Which of 10 crystals that contain arsenic has a minimum direct gap of 1.199 eV, within 0.080 eV? Candidates were calculated one at a time with PBEsol+D3(BJ) in GPAW 26.7.0. Each candidate's mean nearest-neighbour distance, known from previous calculations, is shown in the table below.

```
candidate,mean nearest-neighbour distance (Å)
Ga2AsP (Pmn2_1),2.3746
Al3AsP2 (P3m1),2.3657
AlHgAsSe (R3m),2.4453
CaMg2As2 (P-3m1),2.6870
NaAsF6 (R-3),1.8284
CsSnAs (P6_3mc),2.9532
GaAlAs2 (R3m),2.4390
Al2GaAsP2 (I-4m2),2.3704
B2SbAs (P-4m2),2.1187
Al3SbAsP (P3m1),2.4325
```

Previous results for crystals that contain arsenic indicated that the minimum direct gap mostly fell as the mean nearest-neighbour distance rose, those with a larger mean nearest-neighbour distance having a smaller minimum direct gap. The search followed this. The search began with AlHgAsSe, which gave 0.360 eV. Being too low, the result pointed to a smaller mean nearest-neighbour distance. Al3AsP2 (2.3657 Å) was calculated next and gave 2.385 eV. By a straight line through the last two points, the target lay at a mean nearest-neighbour distance of about 2.4123 Å. Among the remaining candidates Al3SbAsP was nearest (2.4325 Å) and gave 0.771 eV. The value was below the target. A smaller mean nearest-neighbour distance was needed, and Al2GaAsP2, at 2.3704 Å, gave 1.621 eV. Too high, so the search moved to a larger mean nearest-neighbour distance, choosing Ga2AsP at 2.3746 Å. It gave 1.151 eV. That result was within the tolerance, and the search among the crystals ended with this one.